**Which strain along [001] under uniaxial stress brings TiN (rock salt) to the wanted mean nearest-neighbour distance**

The question was at which strain along [001] under uniaxial stress the mean nearest-neighbour distance of TiN (rock salt) reaches 2.1120 Å, within 0.0006 Å. I answered it with PBE calculations in VASP. The setup allows runs at 0, +1.2, +2.4 and +3.6 %, but not at any other setting.

Starting at 0 %, the calculation gave 2.1245 Å. After the first result came back too high at an end of the range, the search could only go one way. +1.2 % was next in line and returned 2.1206 Å. Drawing a straight line through the last two results puts the target near +3.8 %, so I went to the closest setting, +3.6 %, and got 2.1122 Å. Since that falls inside the tolerance, no further runs were needed. In total it took three runs.